We ask at which pressure the lattice parameter a of SrSnO3 (cubic perovskite) reaches 4.052 Å, within 0.004 Å. We answer this with r2SCAN calculations in VASP. Calculations are available only at 0, 2.5, 5 and 10 GPa.

At 10 GPa, the first calculation yields 3.994 Å. The result to date is too low. The next step follows from the fact that pressure usually shortens the lattice parameters. Setting 5 GPa gives 4.026 Å. The last two runs define a straight line. This line meets the target at about 0.9 GPa. We use 0 GPa, the nearest available setting, and obtain 4.063 Å. We draw a straight line through the last two results. It reaches the target at about 1.5 GPa. At 2.5 GPa, the nearest option, we obtain 4.044 Å. The target of 4.052 Å lies between the results for 0 GPa and 2.5 GPa. These are neighbouring settings. Neither result lies within the tolerance. The closest is 2.5 GPa, with 4.044 Å. Linear interpolation reaches the target at about 1.4 GPa.

The full sequence of runs is summarized below.

| pressure (GPa) | a (Å) |
|---|---|
| 10 | 3.994 |
| 5 | 4.026 |
| 0 | 4.063 |
| 2.5 | 4.044 |